The task is to tune the strain along [100] under uniaxial stress for KMoS2 (P-1) until its transverse strain is 0.4 %, give or take 0.1 %. Each run is a PBEsol calculation in GPAW 26.7.0. Runs are possible only at -2, -1, +1 and +2 %.

The first run is at -1 %. It gives 0.2 %.

The value so far is too low. Since a crystal that is stretched in one direction usually shrinks across it, the next setting is -2 %. It gives 0.5 %.

This meets the target of 0.4 %. The search took two runs.